It was to be found which of 11 crystals that contain carbon reaches a minimum direct gap of 10.79 eV, within 0.10 eV. For this, the candidates were calculated one at a time with vdW-DF-cx, using SIESTA. For each candidate the mean nearest-neighbour distance was known beforehand from earlier calculations, as shown in the following table.

```
candidate  structure  mean nearest-neighbour distance (Å)
CdAgHCO3       P-6m2                               1.6265
GeSiC2         P-6m2                               1.8437
Se2C            Pnma                               1.7331
ZrSiC2           R3m                               1.9871
Cu2CN2        I4/mmm                               1.6006
HfSiC2        P6_3mc                               1.9814
Na2CO3          C2/m                               1.6884
CF4             C2/c                               1.3521
SiC         wurtzite                               1.8972
RbCdHCO3       P-6m2                               1.7075
In2H2C         I-4m2                               2.0514
```

The candidates were chosen with the help of earlier results for crystals that contain carbon, in which a larger mean nearest-neighbour distance mostly goes together with a smaller minimum direct gap. The first candidate taken was SiC, and its minimum direct gap came out as 3.88 eV. To bring the result up, CF4 was taken next, as its mean nearest-neighbour distance of 1.3521 Å is smaller. It gave 10.78 eV. The tolerance is met, so this is the crystal that was being looked for.